This section reports on a search for the biaxial strain in the (0001) plane at which Si2Ge (P-3m1) attains a strain normal to the plane of 0.40 %, with a tolerance of 0.08 %. All runs use LDA in CP2K 2026.2. It should be noted that results can be obtained only at -2, -1, +1 and +2 %.

The initial run was made at -2 % and produced 0.84 %. The value obtained so far is too high. Since a crystal that is stretched in a plane usually gets thinner across it, the next run was made at -1 %, which gives 0.41 %. The result is within the tolerance, so no further runs are required.